The target is an elastic constant C12 of 113 GPa, within 9 GPa. There are 12 crystals of three elements to choose from. Each is calculated in turn with PET-OMat-S in UPET 0.3.1. Earlier calculations give the volume per atom of each candidate. The table lists these values.

| candidate | structure | volume per atom (Å³) |
|---|---|---|
| TiMoC | I-4m2 | 12.97 |
| Hf2RuN3 | I4/mmm | 11.24 |
| Al3Sb2As | P-4m2 | 27.88 |
| Ni4Cu5Sn3 | P3m1 | 13.66 |
| CuAgN | P6_3/mmc | 13.05 |
| Ti2CuRh | P4mm | 14.71 |
| CoNiW4 | R-3m | 15.92 |
| Cu2AuSn | F-43m | 16.52 |
| Ti2Al2Cu | R3m | 15.91 |
| NbMo5N6 | P-3m1 | 10.22 |
| Al5In3Au4 | P-42m | 20.67 |
| RbKSr6 | P-6m2 | 59.59 |

Earlier results for crystals of three elements show a trend. Those with a larger volume per atom mostly have a lower elastic constant C12. We use this to guide the choice.

The first candidate is CoNiW4. Its elastic constant C12 comes out at 247 GPa. This is too high, so the next candidate has a larger volume per atom: Al3Sb2As, with 27.88 Å³. It gives 22 GPa. A straight line through the last two results puts the target at a volume per atom of about 23.04 Å³. Of the candidates left, Al5In3Au4 comes nearest, with 20.67 Å³. It gives 71 GPa. Too low. A crystal with a smaller volume per atom is next. Cu2AuSn has 16.52 Å³ and gives 109 GPa. The value fits the target within the tolerance. The search ends after four runs.